At which share of Hf replaced by Sn does the band gap of HfO2 (P4_2/nmc) reach 0.7 eV, within 0.2 eV? We answer this with PBEsol calculations in Quantum ESPRESSO. Structures were taken from an earlier relaxation with PBE. Calculations can be done at 0, 25, 50, 75 and 100 % only.

The first run, at 25 %, gives 3.5 eV. This is too high. One run does not show which way to go, so a second run is made at 50 %. It gives 2.8 eV. The step helped but was not enough. A run further on, at 75 %, gives 1.5 eV. A straight line through the last two runs reaches the target at about 90 %. The nearest available setting is 100 %. It gives 0.7 eV. That is close enough to 0.7 eV. No further runs are needed.